The search covers 10 films that contain zirconium, looking for a density of states near the Fermi level of 0.41 states/eV per atom within 0.05 states/eV per atom, and each candidate is calculated individually with PBEsol in VASP. The candidates and their mean nearest-neighbour distances, as obtained in earlier calculations, are as follows:

```
candidate,crystal structure,film,mean nearest-neighbour distance (Å)
Zr2NbN3(10-10),P-3m1,8.3 Å,2.12
MgZr6Sn(111),–,"10 Å, Sn at the surface",3.04
ZrTaC2(10-10),R-3m,5.6 Å,2.07
ZrCd2(110),I4/mmm,11.0 Å,3.00
Zr5HfAgAu2(100),Fmm2,4.6 Å,2.82
Zr2Hf2C3N(11-20),R-3m,8.2 Å,2.20
ZrTi2(11-20),P-6m2,4.7 Å,2.71
MgZrGaRu(110),F-43m,9.1 Å,2.62
ZrHf(10-10),R-3m,6.3 Å,2.96
ZrTiC2(010),Pmmn,9.6 Å,2.00
```

Among films that contain zirconium, earlier results indicate that a larger mean nearest-neighbour distance usually goes with a higher density of states near the Fermi level. That trend is used to guide the search. The search begins with ZrTiC2(010), for which the density of states near the Fermi level is 0.21 states/eV per atom. As the result lies below the target, the search continues with Zr2NbN3(10-10), where the mean nearest-neighbour distance is larger at 2.12 Å, and obtains 0.56 states/eV per atom. From a straight line through the last two points, the target should lie at a mean nearest-neighbour distance of around 2.07 Å. ZrTaC2(10-10), at 2.07 Å, is the closest of those left and gives 0.55 states/eV per atom. Unfortunately this one ends without a hit. Every result so far, read together with the rule that steered the search, points to a mean nearest-neighbour distance between 2.00 Å and 2.07 Å, and none of the candidates we haven't tried yet lies in that range. For the record, ZrTaC2(10-10) came closest to 0.41 states/eV per atom with 0.55 states/eV per atom.